At which strain along [100] under uniaxial stress does the transverse strain of In5As2P3 (I-4m2) reach -0.26 %, within 0.03 %? Calculations with PBE in CP2K 2026.2 answer this. The available settings are -1, -0.5, +0.5 and +1 %, and no other values can be run.

At -1 %, the first calculation gives 0.27 %. The value so far is too high. Since a crystal that is stretched in one direction usually shrinks across it, the next setting to try is -0.5 %, which gives 0.14 %. From a straight line through the two latest points, the target should be near +1.04 %. At +1 %, the nearest possible setting, we get -0.27 %. This meets the target of -0.26 % within the tolerance, and the search ends.